Calculations with PBE in VASP were used to find the biaxial strain in the (0001) plane at which the volume per atom of CdHgTeSe (P3m1) came to 33.1 Å³, to within 0.1 Å³. Runs were available for -3, -2, -1 and 0 %, and only for these.

The search began at 0 %, which gave 33.5 Å³. The result up to this point was too high, and stretching a crystal usually gives it more volume. The search accordingly moved to −2 %, where the value was 32.7 Å³. Taking a straight line through the previous two runs, the target lay at about −1.0 %. −1 % was the nearest setting available and gave 33.1 Å³. Since this met the target within the tolerance, the search was complete after three runs.